Which of 15 crystals that contain niobium has a Young's modulus of 251 GPa, within 20 GPa? The Young's modulus is calculated with PET-OMat-S in UPET, one candidate at a time. The following values of formation energy come from earlier calculations on the candidates.

```
candidate           formation energy (eV/atom)
Nb2VSn (Ama2)                            -0.10
NbBiSe4 (Cm)                             -0.42
Ta3NbB4 (Pm-3m)                          -0.66
Ta2NbN3 (P-6)                            -1.14
NbAl2Mo3N6 (P3m1)                        -0.68
HfNb5B4 (P4/m)                           -0.58
TiNbAsC (R3m)                            -0.69
TaNbP2 (Pmm2)                            -0.96
NbRh3 (Cu3Au type)                       -0.51
TiNb5Cr2C4 (Pm)                          -0.40
KNaNbSe2 (P3m1)                          -0.65
Zr2TiNbN4 (P4/mmm)                       -1.55
NbGa12 (Im-3)                            -0.05
TaNbNi6 (P4/mmm)                         -0.17
Ti2NbRu3 (P4/mmm)                        -0.56
```

Earlier results for crystals that contain niobium show that those with a higher formation energy mostly have a lower Young's modulus. This trend guided the choice of candidates.

NbGa12 comes first and gives a Young's modulus of 45 GPa.

With the value too low, the next candidate is HfNb5B4, with a lower formation energy (-0.58 eV/atom). It yields 373 GPa.

A straight line through the last two results puts the target at a formation energy of about -0.38 eV/atom. TiNb5Cr2C4 comes nearest among those left, at -0.40 eV/atom, and gives 255 GPa.

This crystal satisfies the target, and no further candidates are needed.